## Mean nearest-neighbour distance of ZnSe (wurtzite) as a function of pressure

The question is at which pressure the mean nearest-neighbour distance of ZnSe (wurtzite) reaches 2.4356 Å, within 0.0010 Å. I answered it with PBEsol calculations in VASP. I can only run it at 0, 0.5, 1 and 2 GPa.

At 0 GPa, the first result is 2.4409 Å. Right now the value is too high. Since pressure usually brings the atoms closer together, I moved to 1 GPa. The value there is 2.4292 Å. Drawing a straight line through the last two points puts the target near 0.45 GPa. The nearest setting I can use is 0.5 GPa. It gives 2.4351 Å. This one is within the tolerance. The search is finished.

Here are all the runs, in the order I made them.

\begin{tabular}{lr}
\hline
pressure (GPa) & mean nearest-neighbour distance (Å) \\
\hline
0 & 2.4409 \\
1 & 2.4292 \\
0.5 & 2.4351 \\
\hline
\end{tabular}